### Finding a crystal of the right effective hole mass among crystals of three elements

We search 15 crystals of three elements for an effective hole mass of 1.42 mₑ, within 0.05 mₑ, calculating one candidate at a time with GLLB-SC in GPAW. The calculations use crystal structures that had already been relaxed with another method, PBE.

We begin from the minimum direct gaps obtained in earlier calculations, shown for each candidate in the table that follows.

| candidate | minimum direct gap (eV) |
|---|---|
| Ga6AsP5 (C2) | 2.28 |
| In2SeS (Pmn2_1) | 2.39 |
| Zn3HgS4 (P3m1) | 1.79 |
| Al5GaAs6 (Pmm2) | 2.52 |
| KBrO3 (R3m) | 6.11 |
| MgHgS2 (R3m) | 1.76 |
| ZnCd2Se3 (I-4m2) | 1.42 |
| YAl5N6 (P3m1) | 4.67 |
| AlIn2N3 (I-4m2) | 1.20 |
| RuOsAs4 (P2/m) | 1.18 |
| AlIn2P3 (I-4m2) | 2.21 |
| GeSiC2 (P6_3mc) | 4.32 |
| ZnCdTe2 (R3m) | 1.19 |
| Cd4SeS3 (P-43m) | 1.94 |
| AlIn2P3 (P3m1) | 2.10 |

Within crystals of three elements, those with a larger minimum direct gap have in earlier results mostly shown a larger effective hole mass, so the minimum direct gap serves as a guide when choosing among the candidates. We start with MgHgS2 and obtain an effective hole mass of 0.41 mₑ. The value is too low. A larger minimum direct gap should help, so we take YAl5N6, whose minimum direct gap is 4.67 eV, and obtain 1.40 mₑ. This is the crystal we were looking for, so the search ends here after two runs.